**Tuning the volume per atom of Al2Cu (I4/mcm) by biaxial strain in the (001) plane**

For Al2Cu (I4/mcm), the question is which biaxial strain in the (001) plane gives a volume per atom of 14.781 Å³, with a tolerance of 0.030 Å³. The runs use EAM in LAMMPS. Calculations are available only at 0, +0.8, +1.6 and +2.4 %.

The calculation at 0 %, the first in the series, gives 14.721 Å³.

So far the value is too low. It is known that stretching a crystal usually gives it more volume, and this points to +0.8 % as the next setting. The calculation there gives 14.864 Å³.

No available setting meets the target of 14.781 Å³. Its value lies between the results for the neighbouring settings 0 % and +0.8 %, but both miss the tolerance. The nearest is 0 %, at 14.721 Å³, and a linear interpolation places the target at about +0.34 %.